Crystals that contain ruthenium: search by mean nearest-neighbour distance

We search 9 crystals that contain ruthenium for one with a mean nearest-neighbour distance of 2.03 Å, within 0.02 Å, and calculate each candidate in turn with SevenNet-l3i5 in SevenNet. The table lists the mean atomic mass of each candidate, which is already known.

| candidate | structure | mean atomic mass (u) |
|---|---|---|
| IrRuSiGe | P4mm | 98.50 |
| FeRuSiP | Pm | 53.99 |
| Hf2RuN3 | P-3m1 | 83.35 |
| FeCo6RuSi8 | R3 | 45.95 |
| Sr2ZrRuO6 | I4/m | 46.35 |
| ScTaFeRu | P4mm | 95.71 |
| RhRu5 | R32 | 101.38 |
| NbRuO4 | Cmmm | 43.00 |
| NbCo2Ru | P4/mmm | 77.96 |

Among crystals that contain ruthenium, a higher mean atomic mass mostly goes with a larger mean nearest-neighbour distance, according to earlier results. This guides which candidate we try.

We begin with NbCo2Ru and obtain a mean nearest-neighbour distance of 2.65 Å. This is too high, so we move to a crystal with a lower mean atomic mass: NbRuO4, with 43.00 u. It gives 2.03 Å. The search therefore ends with this crystal as the one we are looking for.